## Strain along [110] under uniaxial stress needed for a chosen mean nearest-neighbour distance in AlFe3H (Pm-3m)

The mean nearest-neighbour distance of AlFe3H (Pm-3m) should come to 1.9589 Å, within 0.0010 Å. I search over the strain along [110] under uniaxial stress, with PBEsol in VASP 6.6.1. I have no settings other than -2.4, -1.6, -0.8 and 0 % to work with.

I start at 0 %. It gives 1.9687 Å. I need to correct a value that is too high. Given that stretching a crystal usually moves its atoms apart, the setting to try is -0.8 %. It yields 1.9621 Å. The last step went the right way, only not far enough. At -1.6 % the result is 1.9556 Å. The search ends without a match. -1.6 % and -0.8 % are neighbouring settings whose results bracket 1.9589 Å, yet both miss the tolerance. I keep -0.8 % as the closest, at 1.9621 Å. Interpolating linearly, 1.9589 Å would be reached at about -1.19 %.